## Which strain along [11-20] under uniaxial stress brings AlGaIn2O6 (R3) to the wanted density?

We calculate the density of AlGaIn2O6 (R3) with PBEsol in VASP 6.6.1 at several values of the strain along [11-20] under uniaxial stress, and stop when it reaches 6.65 g/cm³ within 0.01 g/cm³. We restrict the search to -3, -1.5, 0, +1.5 and +3 %, since the setup allows runs at these settings only.

We start at −1.5 % and get 6.62 g/cm³. The current value is too low, and stretching a crystal usually lowers its density. The next run therefore uses −3 % and returns 6.65 g/cm³. This falls within the tolerance, which completes the search in two runs.